Calculations with PBE in Quantum ESPRESSO 7.5 are used to find at which pressure the band gap of AlInCdTe4 (I-4) comes to 1.199 eV, within 0.020 eV. All structures had first been relaxed with PBEsol. Runs could be performed at 0, 1, 2 and 3 GPa and at no other settings.

The first run, at 0 GPa, gives 1.248 eV.

With the first run placed at the extreme end of the range and its result too high, the search could only move in one direction. 1 GPa was therefore tried next, giving 1.140 eV.

Although the results for 0 GPa and 1 GPa enclose the target of 1.199 eV, neither lies within the tolerance, and no setting between them is available. The nearer one, 0 GPa, gives 1.248 eV. Interpolating linearly suggests a setting of about 0.5 GPa.